La4SeSO4 (P2/m): finding the biaxial strain in the (001) plane that gives a target volume per atom

This study searches for the biaxial strain in the (001) plane that brings the volume per atom of La4SeSO4 (P2/m) to 20.415 Å³, to within 0.040 Å³, using SevenNet-0 calculations in SevenNet. Only the settings 0, +1.2, +2.4 and +3.6 % were available for the runs.

The search begins at +3.6 %, with a result of 21.213 Å³. At this point the result is too high. It is known that stretching a crystal usually gives it more volume. This points the search toward +1.2 %, where the value is 20.683 Å³. A straight line through the last two runs reaches the target at about 0.0 %. The nearest available setting is 0 %, which gives 20.420 Å³. This is within the tolerance of the target, so the search ends here.